To find a crystal among 8 films with (11-20) faces with an ionisation energy of 5.13 eV, within 0.06 eV, the candidates were calculated one by one with PBEsol, using Quantum ESPRESSO 7.5.

The table below lists the band gap of the candidates, as obtained in earlier calculations.

```
candidate	crystal structure	film	band gap (eV)
Al2PN(11-20)	R3m	10.3 Å	0.736
AlH3(11-20)	R-3c	6.6 Å	2.155
Hg5Se2S3(11-20)	R3m	6.4 Å	1.033
Al2GaAsP2(11-20)	P3m1	7.8 Å	1.139
Ga2In2SbAsN2(11-20)	–	7 Å, Sb at the surface	0.171
CsNbF6(11-20)	R-3	12.0 Å	5.445
AgBiPI(11-20)	R3m	4.1 Å	0.714
GaTlAsP(11-20)	R3m	6.2 Å	0.403
```

Earlier results for films with (11-20) faces showed that those with a larger band gap mostly had a higher ionisation energy, and this guided the choice of candidates. The search began with Ga2In2SbAsN2(11-20), which gave 4.41 eV. This was too low, so a crystal with a larger band gap was tried next: Hg5Se2S3(11-20), with a band gap of 1.033 eV. It gave 5.61 eV. From the last two results, a straight line suggested a band gap of about 0.688 eV. Among those left, AgBiPI(11-20) was nearest at 0.714 eV, and its result was 4.56 eV. A linear estimate from the last two results put the target near a band gap of 0.887 eV. The closest remaining candidate was Al2PN(11-20) (0.736 eV), which gave 4.89 eV. The search ended without a match. Based on the results and the rule that guided the search, the wanted crystal should have had a band gap between 0.736 eV and 1.033 eV, but none of the untried candidates fell in that range. The closest result was that of Al2PN(11-20), at 4.89 eV.